We want the pressure at which CdSnO2 (P4/nmm) has a lattice parameter a of 4.06 Å, give or take 0.01 Å. The runs below use PET-OMat-S in UPET 0.3.1. Only the following settings are available for the runs: 0, 1.5, 3, 4.5 and 6 GPa.

At 0 GPa the result is 4.19 Å.

At this point the result is too high. The physics helps here: pressure usually shortens the lattice parameters. So 1.5 GPa is the sensible next step, and it returns 4.15 Å.

Drawing a straight line through the last two points puts the target near 4.9 GPa. The closest setting I can use is 4.5 GPa, and it gives 4.09 Å.

A linear estimate from the last two runs says about 6.0 GPa. So the next run is at 6 GPa, the nearest available, giving 4.06 Å.

That meets the target within the tolerance, and the search ends here.